The aim is to find the biaxial strain in the (100) plane at which the volume per atom of GaInCu2O4 (Pnnm) reaches 12.62 Å³, within 0.02 Å³. Calculations with PET-OMat-S+D3(BJ) in UPET answer this. Runs could be carried out at -1, 0, +1 and +2 % and at no other setting.

The initial setting is +2 %. It gives 12.75 Å³. The value obtained so far was too high. It is known that stretching a crystal usually gives it more volume. The next run therefore used +1 %, on the side this points to. It gave 12.61 Å³. The result meets the target of 12.62 Å³ within the tolerance. No further run is needed, and the search ends after two runs.